**In-plane stress of MoTe2 (P6_3/mmc) as a function of biaxial strain in the (0001) plane**

The target is an in-plane stress of −1.461 GPa for MoTe2 (P6_3/mmc), to within 0.300 GPa. The setting varied is biaxial strain in the (0001) plane, and each run uses rev-vdW-DF2 in VASP. Calculations are available only at the following settings: -2, -1, +1 and +2 %.

Starting at −2 % yields −3.248 GPa.

The value so far is too low. Since more stretching needs more tensile stress, the next setting is +1 %, on the side this points to. It gives 1.453 GPa.

The last two runs, joined by a straight line, point to roughly −0.9 %. −1 % is the closest setting available and yields −1.563 GPa.

The search is complete after three runs, since the result lies within the tolerance.

Listed in order of execution, the runs are as follows.

\begin{tabular}{lr}
\hline
strain (\%) & in-plane stress (GPa) \\
\hline
-2 & -3.248 \\
1 & 1.453 \\
-1 & -1.563 \\
\hline
\end{tabular}